**A screen of crystals of space group I-42m by mean nearest-neighbour distance**

The target is a mean nearest-neighbour distance of 2.3713 Å, within 0.0200 Å. There are 12 crystals of space group I-42m to choose from. Candidates are calculated one by one, using r2SCAN in VASP.

No calculation is needed for the mean atomic mass. It is known for every candidate, as listed.

| candidate | mean atomic mass (u) |
|---|---|
| SrLaTi2O6 | 41.8 |
| AlGaIn2N4 | 47.8 |
| Mn2GaAgSe4 | 75.4 |
| KScNb2O6 | 36.6 |
| SrSn2PbO6 | 62.8 |
| LuYAl2O6 | 41.4 |
| VCu3Se4 | 69.7 |
| Hf2TiNbO8 | 52.1 |
| CdCu2SiSe4 | 72.9 |
| BaZrAl2O6 | 37.9 |
| KNb2BiO6 | 53.0 |
| AlGaIn2Sb4 | 101.7 |

Earlier results for crystals of space group I-42m show a trend. Those with a higher mean atomic mass mostly have a larger mean nearest-neighbour distance. This guides the choice. The first candidate is AlGaIn2N4. Its mean nearest-neighbour distance comes out at 1.9786 Å. The value is too low. The next crystal, CdCu2SiSe4, has a higher mean atomic mass: 72.9 u. It gives 2.3778 Å. This crystal meets the target of 2.3713 Å. The search is complete.